The question addressed here is what biaxial strain in the (10-10) plane gives AlGaSbP (R3m) a volume per atom of 24.549 Å³, to within 0.100 Å³. Each step is a calculation with PET-OMat-S, carried out in UPET. The available settings are limited to -3, -1.5, 0, +1.5 and +3 %.

Run 1 is at 0 % and gives 25.108 Å³. The current value is too high, and stretching a crystal usually gives it more volume. The search therefore continued with -3 %, which produced 24.078 Å³. The last two runs, joined by a straight line, point to about -1.6 %. Taking the nearest available setting, -1.5 %, gives 24.581 Å³. With 24.581 Å³ at -1.5 %, the condition is satisfied and the search ends after three runs.